Target work function among films with (111) faces that contain silver

Goal: a work function of 4.15 eV, within 0.03 eV, among 9 films with (111) faces that contain silver. One candidate per run, calculated with PBE in GPAW. The mean nearest-neighbour distance of every candidate is known from earlier calculations and is listed below.

\begin{tabular}{lrrr}
\hline
candidate & crystal structure & film & mean nearest-neighbour distance (Å) \\
\hline
Fe2Ag(111) & – & 7 Å, Fe at the surface & 2.781 \\
AgPt2(111) & – & 7 Å, Pt at the surface & 2.863 \\
Ag2Ru(111) & antifluorite & 7.2 Å & 2.648 \\
Ag3Au(111) & – & 7 Å, Ag at the surface & 2.923 \\
Co2Ag(111) & – & 7 Å, Co at the surface & 2.714 \\
AgSn2(111) & fluorite & 15.7 Å & 2.910 \\
Ni3Ag2(111) & – & 10 Å, Ag at the surface & 2.479 \\
Mg2AgAu(111) & – & 7 Å, Mg at the surface & 2.921 \\
AgAuBi(111) & – & 8 Å, Ag at the surface & 2.920 \\
\hline
\end{tabular}

In earlier results on films with (111) faces that contain silver, mean nearest-neighbour distances and work functions mostly move in opposite directions, a larger mean nearest-neighbour distance going with a smaller work function. The search relies on this. The first candidate is Mg2AgAu(111), with a work function of 4.00 eV. This is too low, so the next candidate has a smaller mean nearest-neighbour distance: AgPt2(111), with 2.863 Å. It gives 5.90 eV. A straight line through the last two results puts the target at a mean nearest-neighbour distance of about 2.916 Å. Of the remaining candidates, AgAuBi(111) comes nearest (2.920 Å) and gives 4.54 eV. The search ended without a match. Based on the results so far and the search rule, the wanted crystal should have a mean nearest-neighbour distance between 2.920 Å and 2.921 Å, but no untried candidate falls in that range. The closest result was that of Mg2AgAu(111), at 4.00 eV.